One at a time, candidates from 11 films with (11-20) faces are calculated with r2SCAN in VASP 6.6.1 until one shows a surface energy of 0.7 J/m², within 0.1 J/m².

The mean nearest-neighbour distance of every candidate is known from previous calculations and is collected in the following table.

| candidate | crystal structure | film | mean nearest-neighbour distance (Å) |
|---|---|---|---|
| AlGa4P5(11-20) | R3m | 7.7 Å | 2.330 |
| MgCdAsCl(11-20) | P3m1 | 6.6 Å | 2.488 |
| Ga2AsN(11-20) | P3m1 | 5.4 Å | 2.034 |
| In2AsP(11-20) | R3m | 4.2 Å | 2.521 |
| ScAlO3(11-20) | R3c | 7.6 Å | 1.893 |
| Mg2Cd3Te5(11-20) | R3m | 9.2 Å | 2.767 |
| Pb2SeS(11-20) | R-3m | 4.3 Å | 2.742 |
| AlInAsP(11-20) | P3m1 | 6.2 Å | 2.407 |
| InNiAg(11-20) | P3m1 | 4.4 Å | 2.609 |
| Zn2HgTe3(11-20) | P3m1 | 4.4 Å | 2.607 |
| ZnAlSbTe(11-20) | R3m | 8.7 Å | 2.623 |

For films with (11-20) faces, previous results indicate that the surface energy is mostly lower where the mean nearest-neighbour distance is larger. The search uses this to select candidates.

The calculation for the first candidate, ZnAlSbTe(11-20), yields 0.5 J/m². To raise the value, a crystal with a smaller mean nearest-neighbour distance is needed. MgCdAsCl(11-20), with 2.488 Å, gives 0.3 J/m². The result for MgCdAsCl(11-20) moved away from the target, against the rule of thumb, so the mean nearest-neighbour distance is not all that counts. The search goes on. Since the value is too low, AlInAsP(11-20) is chosen next for its smaller mean nearest-neighbour distance of 2.407 Å. It yields 0.7 J/m². This crystal is therefore the one sought, and the search ends.